**Pressure as a control parameter for the volume per atom of Sr2VInS6 (Pmm2)**

This section determines which pressure brings the volume per atom of Sr2VInS6 (Pmm2) to 22.95 Å³ within 0.10 Å³, using PBEsol in the unnamed plane-wave code. Calculations are available only at 0, 2, 4 and 8 GPa.

Beginning at 0 GPa, the calculation returns 23.87 Å³.

It is known that pressure lowers the volume per atom. Given a result that is too high, the search continued with 2 GPa, which gave 22.94 Å³.

This lies within the tolerance, and the search ends after two runs.

Interpolation between the runs places the exact value of 22.95 Å³ at about 1.98 GPa.